## Crystals that contain tantalum: search for a prescribed bulk modulus

Calculations with MACE-MPA-0 in MACE are carried out on 10 crystals that contain tantalum, one at a time, to find one with a bulk modulus of 189.62 GPa, within 9.00 GPa. The volume per atom of each candidate is known from earlier calculations and is listed below.

```
candidate,volume per atom (Å³)
Ta3Mn3Sn2 (P-6m2),17.3
Ta3Nb3CN5 (Cm),10.9
Ta3Si4Ge2C5 (Cm),12.6
TaCuO3 (R-3c),11.4
Ta5Cr2WN8 (C2/m),10.2
TaNbTe8 (P422),29.7
Hf7TaC5 (Cm),14.9
Ta4Fe4Bi3Sb (P-43m),17.7
TaNbMo2P4 (Amm2),14.8
TaAgRu2 (Heusler),15.7
```

Among crystals that contain tantalum, a larger volume per atom has mostly been found together with a lower bulk modulus in earlier results, and the search is directed accordingly. TaNbTe8 is taken as the first candidate. The calculated bulk modulus is 42.07 GPa. As the result is too low, a candidate with a smaller volume per atom is taken next. For Ta4Fe4Bi3Sb (17.7 Å³), the calculation gives 190.43 GPa. This crystal is therefore the one sought, and the search ends after two runs.